At which biaxial strain in the (0001) plane does MgAl2SnO6 (P-3m1) have a band gap of 1.59 eV, within 0.02 eV? To find out, we run HSE06 calculations in VASP at several settings. The crystal structures had been relaxed beforehand with a different method, PBE+D3(BJ). Here the available settings are -3, -2, -1 and 0 %, and results exist for no others.

The search opens with a run at -1 %, which gives 1.39 eV. The result falls short of the target, and one run cannot tell us which way to go. A second run at -2 % gives 1.49 eV. On a straight line through the last two points, the target lies at about -3.0 %. The closest setting we can use is -3 %, and there the result is 1.59 eV. Since this lies within the tolerance of the target value, we stop here, having made three runs in total.